The question here is which of 12 crystals that contain indium has a band gap of 0.62 eV, within 0.10 eV. We calculate the band gap one candidate at a time, with MS2 in GPAW 26.7.0. We started from structures that had been relaxed with r2SCAN. We already have the mean atomic mass of all candidates. Here it is:

```
candidate,structure,mean atomic mass (u)
Ga2In2AsN3,P3m1,60.8
YSc2InN4,Cmmm,43.7
InCuAu2,Pmmm,143.1
InF3,R-3c,43.0
In6Sb2P3N,P3m1,86.6
Al3GaIn2Sb6,P3m1,92.6
ScInN2,P4/mmm,46.9
LiIn2Rh,Heusler,84.9
ScGaIn2O6,R3,44.0
In2AsP,P-4m2,83.9
InAu2,P6_3/mmc,169.6
AlGaInAs3,P3m1,72.7
```

The search draws on a trend seen in earlier results for crystals that contain indium: a higher mean atomic mass mostly comes with a smaller band gap.

For ScGaIn2O6, the first candidate, we get 2.58 eV. We need to come down, so we try Al3GaIn2Sb6, whose mean atomic mass of 92.6 u is higher. The calculation gives 0.20 eV. From the last two results, a linear estimate gives a mean atomic mass of about 84.0 u. In2AsP, at 83.9 u, is the closest remaining candidate, and the calculation gives 0.45 eV. Going by a straight line through the last two points, the target should sit at a mean atomic mass of about 78.0 u. The best match still available is AlGaInAs3, with 72.7 u. Its result is 0.56 eV. That matches 0.62 eV within the tolerance, so this crystal is the one, found after four runs.